This section describes a search for the biaxial strain in the (010) plane that brings the strain normal to the plane of RuWO4 (Cmmm) to 0.615 %, with a tolerance of 0.080 %. All runs use PBEsol in GPAW 26.7.0. Runs are restricted to the settings -2, -1, +1 and +2 %.

The first run is made at -2 % and gives 0.789 %. So far the result is too high. It is known that a crystal that is stretched in a plane usually gets thinner across it. The search is therefore moved to +1 %, and -0.385 % is obtained.

The target is enclosed by the runs at -2 % and +1 %. A setting between them, -1 %, is therefore chosen, and 0.405 % is obtained. Neither -2 % nor -1 % gives a result within the tolerance, although the target of 0.615 % lies between their results and no setting exists between them. The nearest result is 0.789 %, obtained for -2 %. By straight-line interpolation, the target would be reached at about -1.5 %.